For Ta3Nb3Si4 (Amm2), the biaxial strain in the (001) plane is varied until the strain normal to the plane comes to 0.68 %, within 0.10 %. The calculations use PBE in VASP. The choice of setting is restricted to -1.6, -0.8, +0.8 and +1.6 %.

At +0.8 %, the result is -0.58 %.

Value too low. The correction follows from the fact that a crystal that is stretched in a plane usually gets thinner across it, so -0.8 % is run next and gives 0.61 %.

This matches the target within tolerance. Two runs in total.